For SnO2 (P3_121), which thickness of a film with (0001) faces brings the ionisation energy to 7.29 eV, within 0.03 eV? We calculate it with PBEsol, using the unnamed code. Any run has to use one of 6.3, 8.3, 10.4 and 12.5 Å. Settings in between are not available.

The first run, at 6.3 Å, gives 7.85 eV. The first run used an end of the available range and gave a value above the target. Only settings on one side remain, so 10.4 Å is run next. It gives 7.38 eV.

Good direction, not there yet. Going further to 12.5 Å gives 7.30 eV. That lands within the tolerance around the target 7.29 eV, and we stop.